### A target ionisation energy among single layers that contain chlorine

We seek a crystal with an ionisation energy of 6.782 eV, within 0.050 eV, among 9 single layers that contain chlorine. Each candidate is calculated in turn with rVV10, using the unnamed code. The table below lists the mean nearest-neighbour distance for each candidate. These values come from earlier calculations.

```
candidate   mean nearest-neighbour distance (Å)
CdNiCl4                                  2.4819
MnNiBr2Cl2                               2.5183
FeCl3                                    2.4131
MnCl3                                    2.2798
CrCl3                                    2.3682
CrClO                                    2.1113
MnZnCl4                                  2.5140
MgCl2                                    2.5224
CaCl2O4                                  1.7277
```

For single layers that contain chlorine, those with a larger mean nearest-neighbour distance have mostly shown a higher ionisation energy in earlier results. The choice of the next candidate follows this pattern.

The search starts with FeCl3, which gives 7.258 eV.

Too high a value calls for a smaller mean nearest-neighbour distance. The candidate MnCl3, with 2.2798 Å, is calculated next and gives 6.758 eV.

With this result the sought crystal is found. The search is complete.